This entry finds the share of Au replaced by Pd at which the volume per atom of Au (fcc) reaches 17.174 Å³, within 0.100 Å³. Calculations with r2SCAN+rVV10 in the unnamed plane-wave code supply each value. Only the settings 0, 25, 50, 75 and 100 % are available for this search.

Starting at 25 %, the calculation gives 16.554 Å³. The value is too low, and a single run gives no direction, so the next run uses 0 %. It yields 17.208 Å³.

The value falls within the tolerance of the target, which ends the search. An interpolation between the runs puts the exact value of 17.174 Å³ near 1.3 %.